This section searches 16 crystals of two elements for a maximum zone-centre phonon frequency without LO shift of 280.8 cm⁻¹ within 20.0 cm⁻¹, calculating one candidate at a time with PET-OMat-S in UPET 0.3.1. The mean nearest-neighbour distance of each candidate is known from earlier calculations and is listed in the following table.

```
candidate  structure  mean nearest-neighbour distance (Å)
WMo6            Fmmm                               2.7369
CsCl       rock salt                               3.5406
MnAu       CsCl type                               2.7815
SnP3            R-3m                               2.3500
Bi3As             Cm                               2.9053
CdAg       CsCl type                               2.9380
Al5Ni           P2/m                               2.6371
In2Co         P4/mmm                               2.6832
Al3Ag         P4/mmm                               2.8441
GeO2            Pa-3                               1.9481
NbN           I4_1md                               2.2382
SiO2          rutile                               1.7737
InC        rock salt                               2.4066
LaBi       rock salt                               3.3312
Ni5Pd           C2/m                               2.4790
Al3Cu         I4/mmm                               2.7726
```

For crystals of two elements, previous calculations indicate that the maximum zone-centre phonon frequency without LO shift is mostly lower where the mean nearest-neighbour distance is larger. The candidates are selected on this basis. The search begins with MnAu. Its maximum zone-centre phonon frequency without LO shift is 157.9 cm⁻¹. Too low a result calls for a smaller mean nearest-neighbour distance. The candidate Ni5Pd, at 2.4790 Å, gives 295.8 cm⁻¹. Since this crystal matches the target of 280.8 cm⁻¹, the search concludes with it.